The goal is the shear strain between [001] and [010] that brings the mean nearest-neighbour distance of Fe3Co4Ni5 (P2/m) to 2.398 Å, within 0.002 Å. We calculate with PBEsol in VASP 6.6.1. A run is possible at 0, +1.5, +3 and +4.5 %, and at no setting in between or beyond.

Starting at +3 %, the calculation gives 2.414 Å.

Too high, but one run leaves the direction unknown. We therefore run at +4.5 %, which yields 2.398 Å. That matches the target of 2.398 Å within the tolerance, and the search ends after two runs.